The share of N replaced by C is adjusted until the lattice parameter b of Zr2HfTiN4 (Cmmm) lies within 0.003 Å of 9.094 Å. Each run uses PBE as implemented in Quantum ESPRESSO 7.5. Each calculation must use one of the settings 0, 6.25, 12.5 and 25 %. Settings outside this list are not available.

The initial setting is 12.5 %. It gives 9.060 Å. Since the value is too low and one run gives no direction, the next run is at 6.25 %. It yields 9.044 Å.

Drawing a straight line through the last two points places the target near 25.8 %. At 25 %, the nearest setting, the result is 9.095 Å. This value is within the tolerance. The search ends after three runs.